# Target mean nearest-neighbour distance for Cr2Tl (I4/mmm): search over biaxial strain in the (001) plane

For Cr2Tl (I4/mmm), we look for the biaxial strain in the (001) plane at which the mean nearest-neighbour distance equals 2.5737 Å to within 0.0020 Å. Each run uses r2SCAN in the unnamed code. Only the settings -3, -1.5, 0, +1.5 and +3 % can be computed, and the search is restricted to them.

At 0 %, the first result is 2.5519 Å. The value so far is too low. Since stretching a crystal usually moves its atoms apart, the next run moves to +1.5 %. It gives 2.5678 Å. Right direction, not far enough: we move on to +3 % and obtain 2.5748 Å. The result is close enough to 2.5737 Å, and no further runs are needed. Exactly 2.5737 Å would occur at about +2.76 %, interpolated between the runs.

Below, the runs described above are listed in the sequence in which they were made.

| strain (%) | mean nearest-neighbour distance (Å) |
|---|---|
| 0 | 2.5519 |
| 1.5 | 2.5678 |
| 3 | 2.5748 |